### Finding the strain along [0001] under uniaxial stress that gives AlCu2Ag2 (R3m) the wanted volume per atom

The task is to determine the strain along [0001] under uniaxial stress that brings the volume per atom of AlCu2Ag2 (R3m) to 15.31 Å³ ± 0.02 Å³, by calculations with PBE in VASP. No setting other than 0, +1.2, +2.4 and +3.6 % is available for a run.

The search begins at +3.6 %, which gives 15.42 Å³. The value so far is too high. Since stretching a crystal usually gives it more volume, the next setting is +2.4 %. It gives 15.34 Å³. The last step went the right way but not far enough. The next run, at 0 %, gives 15.20 Å³. Since the target falls between the values at 0 % and +2.4 %, +1.2 % is tried next. It gives 15.26 Å³. The target of 15.31 Å³ falls between the results of the neighbouring settings +1.2 % and +2.4 %. Both results lie outside the tolerance, so no setting is found. Of the two, +2.4 % comes closest, with 15.34 Å³. Interpolating linearly gives about +2.0 %.